The target is an ionisation energy of 4.534 eV, with a tolerance of 0.200 eV, and the candidates are 10 films with (100) faces. Their ionisation energy is calculated individually with PBE in CP2K.

The following table lists the candidates together with their band gap, taken from earlier calculations.

```
candidate       crystal structure                     film  band gap (eV)
ZrO2(100)                P4_2/mnm                    7.4 Å            3.5
Sr2MgB2O6(100)               C2/m                    4.0 Å            2.6
MgSiO3(100)                  C2/m                   18.8 Å            4.4
Cd3TeSeS(100)                Imm2                    4.4 Å            1.7
MgTa2O6(100)             P4_2/mnm                    9.5 Å            3.2
HfO2(100)                P4_2/nmc                    5.3 Å            2.8
SrAgSeF(100)               P4/nmm                   10.5 Å            0.7
ScAl3O6(100)                    –  12 Å, Sc at the surface            4.5
ZrHfO4(100)                  Cmmm                   10.3 Å            2.6
TaNbO5(100)                Pmn2_1                    9.6 Å            2.2
```

Within films with (100) faces, those with a larger band gap have in earlier results mostly shown a higher ionisation energy. The next candidate is chosen with this in mind.

Starting with ZrO2(100), one obtains 7.609 eV.

Too high a result calls for a smaller band gap. The candidate SrAgSeF(100), at 0.7 eV, gives 3.830 eV.

Since the value is too low, the search moves to a larger band gap and takes Cd3TeSeS(100) (1.7 eV), which yields 5.423 eV.

The search ends without a match. Judging by the results so far and by the rule that guided the search, the wanted crystal should have a band gap between 0.7 eV and 1.7 eV, yet none of the untried candidates falls in that interval. The closest result was that of SrAgSeF(100), at 3.830 eV.